### Search over strain along [110] under uniaxial stress for a target transverse strain of RbZn4As3 (P4/mmm)

I wanted to find the strain along [110] under uniaxial stress at which RbZn4As3 (P4/mmm) had a transverse strain of −0.56 %, to within 0.06 %, and ran rev-vdW-DF2 calculations in CP2K to find it. The calculations could only be run at -1.6, -0.8, +0.8 and +1.6 %.

At +0.8 %, the first result was −0.29 %. With the result too high, I used the fact that a crystal that is stretched in one direction usually shrinks across it to pick the side of the next step. +1.6 % gave −0.57 %.

With that run inside the tolerance, the search was complete after two runs. Interpolating between the runs, exactly −0.56 % would have been reached at about +1.571 %.